From a set of 9 films with (010) faces that contain silicon, a crystal with an ionisation energy of 4.8 eV, allowing a deviation of 0.1 eV, is to be found. Each candidate is calculated individually in Quantum ESPRESSO 7.5 at the PBEsol level. For each candidate, the mean nearest-neighbour distance obtained in earlier calculations is shown below.

| candidate | crystal structure | film | mean nearest-neighbour distance (Å) |
|---|---|---|---|
| Si2As2O(010) | Cmc2_1 | 12.6 Å | 1.930 |
| HfSiO4(010) | Cmmm | 6.5 Å | 1.827 |
| TiPdSi2(010) | Pmc2_1 | 4.8 Å | 2.412 |
| SrSiN2(010) | P2_1/c | 10.9 Å | 1.907 |
| Si2N2O(010) | Cmc2_1 | 11.0 Å | 1.654 |
| Al2SiGeO7(010) | Cm | 11.8 Å | 1.716 |
| TiSiN2O(010) | Cc | 8.7 Å | 1.694 |
| Si2GeN4(010) | P2_1/m | 4.4 Å | 1.700 |
| SiGeN2O(010) | Cc | 8.5 Å | 1.685 |

Candidates are selected using a trend found in earlier results for films with (010) faces that contain silicon: those with a larger mean nearest-neighbour distance mostly have a lower ionisation energy. As the first candidate, Si2N2O(010) is calculated, and its ionisation energy comes out as 6.6 eV. This result is above the target, so a crystal with a larger mean nearest-neighbour distance is taken next: Si2As2O(010), whose mean nearest-neighbour distance is 1.930 Å. It gives 5.0 eV. A larger mean nearest-neighbour distance is sought in the next candidate because the last result lies above the target. This leads to TiPdSi2(010), with 2.412 Å, which gives 4.8 eV. This is within the tolerance around the target of 4.8 eV, so this crystal is the one sought. The search is ended after three runs.